Which of 8 crystals that contain tungsten has a formation energy of -0.030 eV/atom, within 0.004 eV/atom? We calculate the formation energy for one candidate at a time, with r2SCAN in GPAW.

Earlier calculations give the volume per atom of each candidate. The table lists them.

| candidate | structure | volume per atom (Å³) |
|---|---|---|
| W3Si4Ge2 | Fmm2 | 14.01 |
| IrWO4 | I4_1md | 11.03 |
| NbW2C3 | P6_3/mmc | 12.31 |
| TaWC2 | Pmm2 | 10.93 |
| VWGe4 | Pmc2_1 | 15.43 |
| Ir7W | Fm-3m | 14.37 |
| ZrWN | P4/nmm | 14.45 |
| HfNbW2Si4 | Pmm2 | 15.87 |

Earlier results for crystals that contain tungsten show a pattern. Those with a larger volume per atom mostly have a higher formation energy. This guides the choice of the next candidate.

1. We start with TaWC2. The result is -0.242 eV/atom.
2. That is too low. So the next crystal should have a larger volume per atom. We pick NbW2C3, with 12.31 Å³. It gives -0.160 eV/atom.
3. A linear estimate puts the ideal volume per atom at about 14.50 Å³. Among those left, ZrWN is nearest with 14.45 Å³. It gives -0.229 eV/atom.
4. The result for ZrWN moved away from the target, against the rule of thumb. So the volume per atom is not all that counts. The search goes on. To bring the value up, we need a larger volume per atom. VWGe4 has 15.43 Å³ and gives -0.029 eV/atom.

So the search has found its crystal. It took four runs.